The search looked for a Debye temperature of 243.11 K, within 10.00 K, among 16 crystals of the Cu3Au type. Each candidate was calculated in turn in MACE at the MACE-MPA-0 level.

Below, each candidate is listed with its volume per atom, taken from earlier calculations.

```
candidate	volume per atom (Å³)
Li3Hg	17.7
FePt3	15.0
ScIn3	23.3
Ru3Mo	14.5
AlNi3	11.3
Ti3Zn	16.2
Ni3Cu	11.2
Co3Tc	11.6
Co3Ag	12.6
NbCd3	19.5
Co3Cu	11.2
YTl3	27.3
FeCu3	12.2
TiPd3	15.1
La3Sn	32.1
Co3Au	12.7
```

In earlier results for crystals of the Cu3Au type, those with a larger volume per atom tended to have a lower Debye temperature. Candidates were chosen with this in mind.

First, Ni3Cu was taken, giving a Debye temperature of 450.19 K.

A candidate with a larger volume per atom was needed because the result was too high. ScIn3, with 23.3 Å³, gave 222.47 K.

The result was too low, so a crystal with a smaller volume per atom was taken next: NbCd3, whose volume per atom is 19.5 Å³. It gave 297.03 K.

The search stopped at this point. Its guiding rule, applied to the results obtained so far, pointed to a volume per atom between 19.5 Å³ and 23.3 Å³. No untried candidate had a volume per atom in that interval. The nearest value found was 222.47 K, for ScIn3.